**Finding a crystal with a given minimum direct gap among crystals of three elements**

Which of 12 crystals of three elements has a minimum direct gap of 3.762 eV, within 0.100 eV? To find out, we calculate the minimum direct gap with RPBE in SIESTA for one candidate after another. Each candidate's mean atomic mass is known in advance and appears in the table below.

```
candidate         structure  mean atomic mass (u)
AlCuO2                 R-3m                 30.63
ZrSi2O6                  C2                 27.04
TiSi2O6                  C2                 22.23
CaHfO3     cubic perovskite                 53.31
W2MoO9                 Cmmm                 50.64
LaAlO3     cubic perovskite                 42.78
Ba3SrO4               Pm-3m                 70.45
Sc3InO6                  R3                 34.57
HfPbO3     cubic perovskite                 86.74
NaCaF3     cubic perovskite                 24.01
Mg2CdSe3              P-3m1                 66.32
SrZrO3               I4/mcm                 45.37
```

We rely on a trend seen in earlier results for crystals of three elements. Those with a higher mean atomic mass mostly have a smaller minimum direct gap.

The first candidate is NaCaF3, whose minimum direct gap comes out at 5.309 eV.

Since the result exceeds the target, the next choice is W2MoO9, whose mean atomic mass of 50.64 u is higher. It yields 0.907 eV.

A linear estimate from the last two results points to a mean atomic mass of about 33.37 u. The closest candidate left is Sc3InO6, at 34.57 u. It gives 3.671 eV.

This is the crystal we were looking for, and the search ends here.